For CdO (rock salt), the aim was to find the share of Cd replaced by Ca at which the band gap came to 1.9 eV, to within 0.2 eV. This was done by calculations with LAK, using VASP 6.6.1. All structures used here had first been relaxed with PBEsol. Calculations could be performed at 0, 25, 50, 75 and 100 %, and at these settings alone.

The value obtained in the first run, at 25 %, was 0.7 eV. The value was too low. Since one run alone did not indicate the direction, a second one followed at 0 %, giving 0.4 eV. Going the other way, to 50 %, gave 1.3 eV, since the last step had led away from the target. A straight line through the two most recent runs met the target at roughly 83 %. Since 75 % was the nearest available setting, it was taken next. It gave 2.2 eV. The results for 50 % and 75 %, two neighbouring settings, bracketed the target of 1.9 eV without either lying within the tolerance, so no setting was found. The closest result, 2.2 eV, came from 75 %. A linear estimate put the crossing at about 67 %.